# Searching among crystals that contain yttrium for a wanted elastic constant C12

We search among 12 crystals that contain yttrium for one whose elastic constant C12 equals 41 GPa to within 3 GPa. Each candidate is calculated in turn, using PBE in the unnamed code.

The formation energy of every candidate is already known from earlier calculations, as the following table shows.

| candidate | formation energy (eV/atom) |
|---|---|
| Y2GaN3 (P3m1) | -1.02 |
| YGaIn2O6 (R3) | -2.06 |
| LaY (P3m1) | 0.01 |
| Y2ScAlN4 (P-42m) | -1.32 |
| Y2ScInN4 (I4/mmm) | -1.18 |
| Y2Al8Co (P4/mmm) | -0.46 |
| LiY6In (P-6m2) | -0.04 |
| KYS2 (R-3m) | -1.92 |
| YCd4BiO4 (P4/mmm) | -1.17 |
| YGaN2 (P-4m2) | -0.76 |
| Y2InPb5 (I4/mmm) | -0.32 |
| YAlP2 (P3m1) | -0.74 |

The choice of candidates is guided by what earlier results show for crystals that contain yttrium, namely that those with a higher formation energy mostly have a lower elastic constant C12.

The first candidate is Y2ScInN4, and its elastic constant C12 comes out as 97 GPa. That result is too high, so a crystal with a higher formation energy comes next: Y2InPb5, whose formation energy is -0.32 eV/atom. It gives 32 GPa. The linear estimate based on the two most recent results is a formation energy of about -0.44 eV/atom. Y2Al8Co comes closest among the remaining crystals, at -0.46 eV/atom, and gives 39 GPa. Because this result meets the target of 41 GPa within the tolerance, this crystal is the one the search was after.